# Finding the strain along [0001] under uniaxial stress that sets the volume per atom of Zr3Hf4N7 (R-3m)

We wish to know the strain along [0001] under uniaxial stress at which the volume per atom of Zr3Hf4N7 (R-3m) comes to 11.581 Å³, give or take 0.005 Å³. Calculations with PBEsol, carried out in VASP 6.6.1, will settle the question. Only the settings -1, -0.5, 0, +0.5 and +1 % can be computed. Intermediate values are not available.

A first calculation at 0 % yields 11.532 Å³. As the current value is too low and stretching a crystal usually gives it more volume, the search moves to +1 %. This gives 11.580 Å³. That result is close enough to the target of 11.581 Å³, and the search ends after two runs.